Our aim is to tune the pressure until the lattice parameter c of CdCu2SnO4 (I4mm) equals 5.93 Å within 0.03 Å, with every step computed using rev-vdW-DF2 in VASP. Runs can be made at 0, 5, 10 and 15 GPa, but not at values in between or beyond these.

The search opens with a run at 0 GPa, and the result is 6.54 Å. The result up to this point is too high. It is known that pressure usually shortens the lattice parameters, so the setting has to be shifted accordingly, and with 5 GPa the calculation gives 6.26 Å.

If the last two results are joined by a straight line, the target falls at about 10.9 GPa. The closest setting on offer is 10 GPa, which gives 6.08 Å. Drawing a straight line through the two latest results, we expect the target near 14.2 GPa. We therefore run at 15 GPa, the closest setting available, and obtain 5.95 Å. The result is close enough to the target value of 5.93 Å to fall within the tolerance, and the search is complete after four runs.